At which strain along [100] under uniaxial stress does the uniaxial stress of Ag4SbAs (P4mm) reach -0.9 GPa, within 0.1 GPa? Calculations with PBE in VASP are used to find out. No setting other than -3, -1.5, +1.5 and +3 % is available for a run.

The first run, at +3 %, gives 1.2 GPa. The value so far is too high. Since more stretching needs more tensile stress, the next setting is +1.5 %. It gives 0.5 GPa. By a linear estimate from the two most recent runs, the target lies at about -1.5 %. At -1.5 %, the nearest available setting, the result is -0.4 GPa. A linear estimate from the last two results puts the target near -3.2 %. The closest setting available, -3 %, gives -0.9 GPa. The search ends here, after four runs. The result is within the tolerance.